## Solving for the thickness of a film with (110) faces at which NaCl (rock salt) reaches a target band gap

The question is at which thickness of a film with (110) faces the band gap of NaCl (rock salt) reaches 6.35 eV. A tolerance of 0.01 eV is allowed. Calculations with PBE0@PBE in GPAW 26.7.0 answer it. The geometry of each crystal was first relaxed with PBE. Only the following settings can be computed: 6, 10.1, 14.1 and 18.1 Å.

At 6 Å, the first run yields 6.06 eV. An extreme setting was tried first. The value there is too low. Only one direction is left open. Setting 14.1 Å is run next. It yields 6.35 eV. This matches the target of 6.35 eV within the tolerance. The search ends after two runs.